The Grüneisen parameter of crystals with the half-Heusler structure that contain silicon and the search for a target value

A Grüneisen parameter of 2.11, within 0.04, is the target. The 12 candidates are crystals with the half-Heusler structure that contain silicon, and each is calculated individually with PET-OMAD-S in UPET.

The candidates are listed below together with their Debye temperature. Each value is taken from earlier calculations.

| candidate | elastic Debye temperature (K) |
|---|---|
| RuWSi | 320.62 |
| LiInSi | 345.04 |
| LiGaSi | 446.06 |
| VCoSi | 587.68 |
| VRuSi | 331.92 |
| TiPtSi | 360.18 |
| NbRuSi | 296.05 |
| NiSiGe | 347.18 |
| ZrPdSi | 353.81 |
| HfPtSi | 280.88 |
| PtIrSi | 322.98 |
| PdPtSi | 250.14 |

The choice of candidates rests on earlier results for crystals with the half-Heusler structure that contain silicon. In these, the Grüneisen parameter is mostly smaller where the Debye temperature is higher. The first candidate is VCoSi. Its Grüneisen parameter comes out as 1.31. A result that is too low calls for a lower Debye temperature. The candidate TiPtSi has 360.18 K. It yields 1.52. Being below the target, this calls for a candidate with a lower Debye temperature. PdPtSi, at 250.14 K, gives 2.12. The target was 2.11, and this result lies within the tolerance. This crystal is therefore the one that was sought.